At which biaxial strain in the (0001) plane does the strain normal to the plane of Cu3Ge (P-6m2) reach 0.679 %, give or take 0.100 %? Calculations with PBE in VASP can answer that. Only -1.5, -0.75, +0.75 and +1.5 % are available as settings for the runs.

The search opens at −1.5 %, with a result of 1.215 %. With the current value too high, we can use a simple physical fact. A crystal that is stretched in a plane usually gets thinner across it. Following this, the search moves to −0.75 % and obtains 0.617 %. With this result inside the tolerance, the search is complete after two runs.